The target is a density of 5.548 g/cm³ for Ga3SbAs2 (Imm2), with a tolerance of 0.020 g/cm³, and the setting to be varied is the biaxial strain in the (100) plane. The calculations are done with PBEsol in VASP 6.6.1. Runs can be carried out only at -3, -2, -1 and 0 %, so the answer has to be found among these settings.

Starting at 0 %, the calculation returns 5.425 g/cm³. So far the value is too low. Since stretching a crystal usually lowers its density, the next setting should lie on the side that corrects this, and −1 % was chosen. It gave 5.504 g/cm³. By a linear estimate from the two most recent runs, the target lies at about −1.6 %. The calculation at the nearest available setting, −2 %, gives 5.580 g/cm³. Since the target of 5.548 g/cm³ falls between the results for −2 % and −1 %, and these are neighbouring settings, no setting in between is available to try. Neither result is within the tolerance, so the search stops here. The better of the two is −2 %, with 5.580 g/cm³, and interpolating linearly gives about −1.6 % as the point where the target would be met.

The following table gathers the runs described above and gives them in the order in which they were done.

```
strain (%),density (g/cm³)
0,5.425
-1,5.504
-2,5.580
```